At which thickness of a film with (11-20) faces does the surface energy of Si3C (P3m1) reach 0.81 J/m², within 0.02 J/m²? Calculations with PBEsol in GPAW answer this. The available settings are 5, 6.7, 8.4 and 10.1 Å, and no other values can be run.

The first run, at 5 Å, gives 1.05 J/m². Next comes 6.7 Å, which gives 0.80 J/m². It is chosen because the first run, made at the extreme setting, gave a value that was too high, so only settings on the opposite side are left to try. The result at 6.7 Å, 0.80 J/m², lies close enough to 0.81 J/m². The search ends here.